Among 14 crystals that contain sodium, one with a band gap of 8.675 eV (tolerance 0.300 eV) is sought. Each candidate is calculated in turn with HSE06 in VASP 6.6.1. The geometries come from an earlier relaxation with PBEsol. Candidates with their known mean atomic mass:

| candidate | structure | mean atomic mass (u) |
|---|---|---|
| NaAuRe2O8 | I-4 | 60.03 |
| Na8HfO6 | R-3 | 30.56 |
| Na2CdSnSe4 | C2/m | 74.12 |
| NaCuSe | P4/nmm | 55.17 |
| KNaTe | P4/nmm | 63.23 |
| NaIn3Sb2Te2 | P-4m2 | 108.27 |
| NaBS2 | P2_1/c | 24.48 |
| NaCl | rock salt | 29.22 |
| NaAlGe | half-Heusler | 40.87 |
| NaF | rock salt | 20.99 |
| NaAlAgBS4 | I-4 | 37.11 |
| CsRbNaScF6 | F-43m | 40.03 |
| NaTi2PC | P4mm | 32.34 |
| Na2S | antifluorite | 26.01 |

Earlier results for crystals that contain sodium show that those with a higher mean atomic mass mostly have a smaller band gap. This guides the choice.

The first run, for Na2S, gives 3.539 eV. Below the target, so a lower mean atomic mass is needed: NaF, at 20.99 u, gives 8.500 eV. The result meets 8.675 eV within the tolerance, and this crystal is the one looked for.